### The mean nearest-neighbour distance of crystals that contain iron: a targeted search

Which of 9 crystals that contain iron has a mean nearest-neighbour distance of 2.1599 Å, within 0.0300 Å? The candidates are calculated one by one with SevenNet-l3i5 in SevenNet. The following table gives the mean atomic mass of every candidate, which is known in advance.

| candidate | structure | mean atomic mass (u) |
|---|---|---|
| MnFeNi2 | Pmmm | 57.04 |
| AlFeO3 | R-3 | 26.16 |
| MnFe7 | Cmmm | 55.73 |
| Fe2SiO4 | spinel | 29.11 |
| Sc2TaNbFe2Ru2 | P4mm | 84.70 |
| Fe3Co10Pd | P3m1 | 61.66 |
| MnFeSeS | R3m | 55.45 |
| FeCoAuPd | Pmmm | 104.54 |
| MnFe2PdB2 | Cmm2 | 49.11 |

Among crystals that contain iron, a higher mean atomic mass has mostly gone with a larger mean nearest-neighbour distance in earlier results, and the search makes use of this. A first calculation for FeCoAuPd yields 2.6845 Å. The result lies above the target. Moving to a lower mean atomic mass, the next candidate is Fe3Co10Pd, at 61.66 u, and it gives 2.4228 Å. As the value exceeds the target, the next candidate is chosen with a lower mean atomic mass. This is MnFe2PdB2 (49.11 u), which yields 2.1762 Å. MnFe2PdB2 meets the target with 2.1762 Å, after three runs.